Among 15 crystals that contain gallium, the one with a band gap of 1.56 eV is to be found, to within 0.10 eV. The candidates are calculated one at a time in SIESTA with LDA. A different method, PBEsol, had been used to relax the crystal structures before these calculations were made. Each candidate has a known mean atomic mass, and these values are listed in the following table.

| candidate | structure | mean atomic mass (u) |
|---|---|---|
| Ga2CdSe4 | I-4 | 81.1 |
| Ga3InO6 | Cm | 42.0 |
| GaPtRe2 | Pmmm | 159.3 |
| GaP | zinc blende | 50.3 |
| AlGaIn2O6 | P-6m2 | 42.2 |
| Y4GaN5 | R-3m | 49.5 |
| AlGaIn2Se6 | P-6m2 | 80.0 |
| Al2Ga2AsN3 | Pm | 38.8 |
| Al3Ga4As7 | R3m | 63.2 |
| Al3Ga4N7 | R3m | 32.7 |
| MgAlGaO4 | R3m | 26.4 |
| ScAl4GaIn2O12 | P1 | 32.2 |
| AlGaCu2Se4 | I-4 | 67.5 |
| Ga3Ni2Ru | P-3m1 | 71.3 |
| Ga5SbAs4 | R3m | 77.0 |

The choice of candidates can be guided by earlier results for crystals that contain gallium. In those, the band gap was mostly smaller when the mean atomic mass was higher.

A value of 1.34 eV is obtained for Ga2CdSe4, the first candidate. A lower mean atomic mass should bring the value up, so Ga5SbAs4 is chosen, with 77.0 u. Its result is 0.00 eV. With Ga5SbAs4, the search has moved away from the target, contrary to the rule of thumb. Mean atomic mass is thus only a rough guide, and further candidates are tried. A lower mean atomic mass should bring the value up, so ScAl4GaIn2O12 is chosen, with 32.2 u. Its result is 3.05 eV. If a straight line is drawn through the last two results, the target is expected at a mean atomic mass of about 54.1 u. The closest candidate left is GaP (50.3 u), for which 1.47 eV is obtained. The target, 1.56 eV, is met within the tolerance, so the search ends with this crystal after four runs.